Candidates are taken from 9 crystals of space group R3m and calculated one by one with VASP at the r2SCAN level, until one has a cohesive energy within 0.08 eV/atom of 5.04 eV/atom. The calculations use structures previously relaxed with HSE06+D3. Mean atomic mass is already known for each candidate:

| candidate | mean atomic mass (u) |
|---|---|
| AgCN | 44.63 |
| InBiS3 | 84.00 |
| CSO | 20.02 |
| AuCN | 74.33 |
| InBiSe3 | 112.14 |
| CuCN | 29.85 |
| InBiTe3 | 141.32 |
| TeCO | 51.87 |
| SeCO | 35.66 |

For crystals of space group R3m, earlier results indicate that the cohesive energy is mostly lower where the mean atomic mass is higher. Candidates are selected accordingly. For AgCN, the first candidate, the calculation gives 4.61 eV/atom. Too low. Next candidate with a lower mean atomic mass: CuCN (29.85 u), result 5.06 eV/atom. This crystal fits the search, which ends after two runs.